### Finding a crystal with a given transverse speed of sound among crystals of two elements

Our task is to find, among 9 crystals of two elements, a crystal with a transverse speed of sound of 2.393 km/s, within 0.090 km/s. Each candidate is calculated in turn with GAM, using VASP.

Earlier calculations provide the volume per atom for each of the candidates, and we collect these values in the table that follows.

```
candidate        volume per atom (Å³)
TiP (rock salt)                14.647
CO2 (I-42d)                     7.710
GaP (rock salt)                17.076
SnO2 (I-42d)                   23.369
GeO2 (I-42d)                   16.695
HfIr (P4/mmm)                  17.466
ScP (rock salt)                18.494
Sc2Se3 (C2/m)                  25.654
VIr (P4/mmm)                   13.787
```

Our choice is guided by earlier results for crystals of two elements, in which a larger volume per atom mostly went along with a lower transverse speed of sound.

Our first choice is VIr, for which we obtain 3.119 km/s. Since the result is too high, GeO2 comes next. Its volume per atom of 16.695 Å³ is larger. The calculation gives 2.430 km/s. That falls within the tolerance, so the search ends here with this crystal after two runs.